Ta2WMoN4 (P3m1): tuning the lattice parameter c through the pressure

For Ta2WMoN4 (P3m1), the lattice parameter c depends on the pressure. The aim is a lattice parameter c of 11.3792 Å, within 0.0030 Å. We calculate it with LDA in SIESTA. Runs are possible at 0, 2, 4 and 8 GPa, and at no other setting.

A first calculation at 0 GPa yields 11.4424 Å. The current value is too high. We recall that pressure usually shortens the lattice parameters. This points to 2 GPa as the next setting, and the calculation gives 11.4269 Å. Drawing a straight line through the last two points, we expect the target near 8.2 GPa. The run at 8 GPa, the nearest setting, gives 11.3810 Å. The target of 11.3792 Å is thus met. The search required three runs.